### Which of the crystals of space group P4/nmm has the wanted Drude plasma energy?

Which of these 10 crystals of space group P4/nmm has a Drude plasma energy of 4.466 eV, within 0.200 eV? To answer that, the candidates were calculated one at a time with PBEsol in the unnamed code.

Previous calculations provide the Fermi velocity of all candidates, as follows:

```
candidate  mean Fermi velocity (×10⁵ m/s)
PdRu                                  4.6
ZrIn                                  3.2
TiCd                                  3.6
TiS                                   3.5
TaAu                                  2.9
RhRu                                  5.5
TaNb                                  5.2
NiRu                                  3.5
PtRu                                  5.4
InCu                                 11.1
```

A helpful pattern from earlier work on crystals of space group P4/nmm is that those with a higher Fermi velocity mostly have a higher Drude plasma energy. We can use that to decide which candidate to try.

1. The search begins with RhRu. Its Drude plasma energy is 9.000 eV.
2. Too high, so the next choice is a crystal whose Fermi velocity is lower. That is TaAu, at 2.9 ×10⁵ m/s, and it comes out at 4.365 eV.

This is close enough to the target of 4.466 eV, so the search ends here, after two runs.